The question was at which pressure the lattice parameter c of BaCa2Ti3O9 (Cmmm) reaches 3.8870 Å, to within 0.0020 Å. I've tried to answer it with PBE calculations in Quantum ESPRESSO 7.5. Bear in mind that the only settings available for runs are 0, 1.5, 3, 4.5 and 6 GPa.

At 0 GPa, the starting point, the result was 3.9312 Å.

So far the value had come out too high. As pressure usually shortens the lattice parameters, the sensible next step was 1.5 GPa, and that run gave 3.9197 Å.

Drawing a straight line through the last two results gives about 5.8 GPa for the target. The closest setting I could use was 6 GPa, and there the result was 3.8880 Å.

That falls within the tolerance, so no further runs were needed.